### Change in volume per atom among point defects in crystals that contain selenium

The search looked for a change in volume per atom of -1.247 %, within 0.100 %, among 10 point defects in crystals that contain selenium. Each candidate was calculated in turn in VASP at the r2SCAN+D3(BJ) level.

Below, each candidate is listed with its distance to the site's neighbours, taken from earlier calculations.

| candidate | crystal structure | defect | mean distance to neighbours (Å) |
|---|---|---|---|
| WSeS | P-3m1 | P-doped, cell of 24 atoms | 2.415 |
| Ga4Te3Se | P3m1 | Sb-doped, cell of 32 atoms | 2.580 |
| TaSe2 | P6_3/mmc | Sb-doped, cell of 24 atoms | 2.753 |
| Ga4Se3S | Pm | Br-doped, cell of 32 atoms | 2.637 |
| ZrSeS | P6_3mc | P-doped, cell of 24 atoms | 2.493 |
| Ta2W2TeSe7 | Cm | Cl-doped, cell of 24 atoms | 2.535 |
| HfTi4Se5S5 | P3m1 | 20% As | 2.595 |
| ZrHfTa2Se8 | P2/m | 6.25% As | 2.602 |
| GaInSe2 | P3m1 | 25% Sn | 2.813 |
| ZrHfTi2Se8 | P3m1 | 12.5% P | 2.473 |

For point defects in crystals that contain selenium, earlier results indicated that the change in volume per atom was mostly larger where the distance to the site's neighbours was larger. This rule guided the search.

The first candidate was Br-doped Ga4Se3S, whose change in volume per atom came out as -0.034 %. The value lay above the target, so Cl-doped Ta2W2TeSe7, with a smaller distance to the site's neighbours (2.535 Å), followed. It gave -0.896 %. A straight line through the last two results put the target at a distance to the site's neighbours of about 2.493 Å. Of the remaining candidates, P-doped ZrSeS came nearest, at 2.493 Å, and it gave 0.983 %. The value for P-doped ZrSeS ran against the rule of thumb. The distance to the site's neighbours was therefore not the only factor. To bring the value down, P-doped WSeS was calculated next, its distance to the site's neighbours being 2.415 Å and thus smaller. The result was -1.292 %. The crystal therefore met the requirement, and the search stopped here.